Finding the share of Te replaced by S that gives ZnCd3Te4 (P-43m) the wanted volume per atom

In this exercise, the share of Te replaced by S is varied until the volume per atom of ZnCd3Te4 (P-43m) lies within 0.5 Å³ of 23.4 Å³. The volume per atom is calculated with r2SCAN in GPAW 26.7.0. Keep in mind that calculations are possible at 0, 25, 50, 75 and 100 % only.

A first calculation at 50 % yields 28.2 Å³. The value is too high. One run alone does not tell the direction, so we try 25 % next and get 30.6 Å³. The last two runs, joined by a straight line, point to about 100 %. At 100 %, the nearest setting available, the result is 23.7 Å³. With 23.7 Å³ at 100 %, the search is finished after three runs.